For CoAgO2 (P4/mmm), we ask which pressure gives a density of states near the Fermi level of 1.058 states/eV per atom, with a tolerance of 0.008 states/eV per atom, and answer it with PBE runs in Quantum ESPRESSO. Runs can be performed at 0, 4, 8 and 16 GPa, but not at any intermediate setting.

We start at 4 GPa, which gives 1.016 states/eV per atom.

The result falls short of the target, and with one point the direction is unclear. At 8 GPa we obtain 1.059 states/eV per atom.

This matches the target of 1.058 states/eV per atom within the tolerance, so the search ends.